Using rev-vdW-DF2 in VASP, we calculate the volume per atom of 10 crystals of space group P6_3/mmc that contain tellurium one by one until one reaches 23.7 Å³ within 0.2 Å³.

The candidates and their known mean atomic masses are listed below.

| candidate | mean atomic mass (u) |
|---|---|
| Ni2SbTe2 | 98.9 |
| InTe | 121.2 |
| Cr2SbTe2 | 96.2 |
| MnTe2 | 103.4 |
| V2SbTe2 | 95.8 |
| VTe2 | 102.0 |
| TiTe2 | 101.0 |
| ReTe2 | 147.1 |
| NbTe2 | 116.0 |
| FeTe2 | 103.7 |

Among crystals of space group P6_3/mmc that contain tellurium, a higher mean atomic mass has mostly gone with a larger volume per atom in earlier results, and the choice follows this.

Run 1, NbTe2: 26.8 Å³.

Since the value is too high, we pick FeTe2, whose mean atomic mass is lower at 103.7 u. The result is 23.6 Å³.

This is the crystal that was looked for, and the search ends.